Which of 13 crystals that contain cadmium has an effective hole mass of 0.411 mₑ within 0.090 mₑ? The effective hole mass is calculated with PBE in VASP, one candidate at a time. Previously calculated band gaps of the candidates are given in the table below.

```
candidate      structure  band gap (eV)
Mg2ZnCdO4           Amm2            1.5
CdPb2Se3           P-3m1            0.5
Zn6CdO7             Imm2            0.4
MgZn2CdS4          P-42m            2.0
Cs2CdAu4S4          Ibam            2.1
Cd2P2O7             C2/m            2.9
Mg3CdO4             P3m1            1.2
Mg2Cd2Te3Se          R3m            0.7
Mg3CdO4             P2/m            1.8
CdP2              Pna2_1            1.4
CaCdC2O6             R-3            3.4
CdHg3Sb4S8Cl4         Pm            1.1
MgZn3CdS5            R3m            1.6
```

Earlier results for crystals that contain cadmium show that those with a larger band gap mostly have a larger effective hole mass, which guides the choice.

The first candidate, MgZn3CdS5, gives 0.550 mₑ. A smaller band gap should lower the result, so Mg2ZnCdO4 (1.5 eV) is calculated next, giving 2.455 mₑ. The result for Mg2ZnCdO4 runs against the rule of thumb and lies further from the target, so more than the band gap matters. We continue. Being too high, the result calls for a smaller band gap. Zn6CdO7, with 0.4 eV, gives 0.255 mₑ. A straight line through the last two results puts the target at a band gap of about 0.5 eV. Of those left, CdPb2Se3 (0.5 eV) comes nearest and gives 0.381 mₑ. This is the crystal sought, and the search ends.